Which of the crystals that contain strontium has the mean nearest-neighbour distance we are after?

In this example we search 11 crystals that contain strontium for one with a mean nearest-neighbour distance of 2.9556 Å, within 0.0300 Å. Each candidate's mean nearest-neighbour distance is calculated in turn with SevenNet-0 in SevenNet 0.13.0.

The table below lists the mean atomic mass of each candidate, which is already known.

| candidate | mean atomic mass (u) |
|---|---|
| SrSi (Cmcm) | 57.9 |
| Sr2HfRuO6 (P4/mbm) | 55.1 |
| SrZrHfPbO6 (R3m) | 66.1 |
| Sr2ZrPbO6 (P4/mbm) | 57.0 |
| BaSr2Nb3O9 (P-3m1) | 49.0 |
| Sr2TiMnO6 (Fm-3m) | 37.4 |
| Sr2TaFeO6 (P4/mmm) | 50.8 |
| SrPt2 (cubic Laves) | 159.3 |
| SrNb2PbO6 (P4/mmm) | 57.7 |
| Sr2ZrO4 (I4/mmm) | 47.2 |
| SrAg4Sb2 (R-3m) | 108.9 |

Earlier results for crystals that contain strontium show that those with a higher mean atomic mass mostly have a larger mean nearest-neighbour distance. We use this to guide our choice. Our first calculation is for SrZrHfPbO6, and it gives 2.1591 Å. That is too low, so we pick a crystal with a higher mean atomic mass: SrPt2, whose mean atomic mass is 159.3 u. It gives 2.9520 Å. That is close enough to the target of 2.9556 Å, so the search ends with this crystal.